The biaxial strain in the (001) plane that brings the band gap of AlGa2As3 (I-4m2) to 1.00 eV ± 0.03 eV is sought, using r2SCAN in GPAW. Calculations can be set up at 0, +1, +2 and +3 % and at no other settings.

A first calculation at 0 % yields 1.39 eV. The first run already used a setting at the end of the range, and its value came out too high. That leaves only the settings on one side of it, so the next run uses +1 %. It gives 1.23 eV. A straight line through the last two runs reaches the target near +2.4 %. The nearest available setting, +2 %, gives 1.07 eV. Right direction, too short a step. At +3 % the result is 0.91 eV. Look at +2 % and +3 %. No other setting lies between them. The target of 1.00 eV falls between their results. But both results miss the tolerance. So the search ends with +2 % as the closest, at 1.07 eV. Drawing a straight line between the two results gives about +2.4 %.